Finding the share of Te replaced by S that gives GeTe (single layer) the wanted lattice parameter a

The aim is to find the share of Te replaced by S at which GeTe (single layer) reaches a lattice parameter a of 3.7238 Å, to within 0.0300 Å. We use PBE calculations, run in GPAW 26.7.0. The settings we can compute are limited to 0, 16.7, 50, 83.3 and 100 %.

At 0 %, the first run gives 4.2346 Å. A first run at the outermost setting gave a value that was too high. The only way to go from there is toward the other end, so we tried 50 % next and got 3.9996 Å. The last step went the right way but not far enough, so we go further, to 83.3 %. That gives 3.7447 Å. That falls within the tolerance, which finishes the search after three runs.